The aim here is to find the biaxial strain in the (010) plane at which the band gap of ScInCu2O4 (C2/m) reaches 1.33 eV, to within 0.01 eV. This was done with calculations using LDA in CP2K. The calculations were limited to the settings -4.5, -3, -1.5 and 0 %. Any answer therefore refers to one of these values rather than to a point in between.

The first run, at -1.5 %, gives 1.20 eV. Since this is too low and a single run gives no direction, a second run followed at -3 %, giving 1.28 eV. The last two runs, joined by a straight line, point to about -3.9 %. At -4.5 %, the closest setting to that, the value is 1.32 eV. The result is within the tolerance of the target, so the search finished after three runs.

For reference, every run is summarised in the following table in the order it was performed.

<table>
<tr><th>strain (%)</th><th>band gap (eV)</th></tr>
<tr><td>-1.5</td><td>1.20</td></tr>
<tr><td>-3</td><td>1.28</td></tr>
<tr><td>-4.5</td><td>1.32</td></tr>
</table>